At which share of Pb replaced by Sn does the mean nearest-neighbour distance of ZnCdPb3Se5 (Cm) reach 2.772 Å, within 0.002 Å? Calculations with PET-OMat-S in UPET answer this. Runs can only be done at 0, 33.3, 66.7 and 100 %. Nothing in between is available.

We start at 66.7 % and obtain 2.750 Å. Too low so far, and one run alone gives no direction. At 100 %, the second run yields 2.740 Å.

The value moved away from the target. Turning to the other side, at 33.3 %, gives 2.760 Å. Not far enough yet, so the search moves on to 0 %, which gives 2.773 Å. This lies within the tolerance, and the search ends.

Below, the runs discussed above are listed in the sequence in which they were performed.

```
share replaced (%)  mean nearest-neighbour distance (Å)
66.7                                              2.750
100                                               2.740
33.3                                              2.760
0                                                 2.773
```